# Finding the strain along [0001] under uniaxial stress that gives Ga5InAs6 (P3m1) a chosen maximum zone-centre phonon frequency without LO shift

At which strain along [0001] under uniaxial stress does the maximum zone-centre phonon frequency without LO shift of Ga5InAs6 (P3m1) reach 260 cm⁻¹, within 1 cm⁻¹? Calculations with GFN1-xTB in tblite answer this. Only the settings -3, -2, -1 and 0 % are available for runs.

A first run is made at 0 %. It gives 255 cm⁻¹.

The search began at the edge of the available settings, where the result came out too low. This leaves one direction open, and the run with -2 % gives 265 cm⁻¹.

A straight line through the last two runs reaches the target at about -1.0 %. The nearest available setting is -1 %, which gives 260 cm⁻¹.

The target, 260 cm⁻¹, is reached within the tolerance, so the search ends.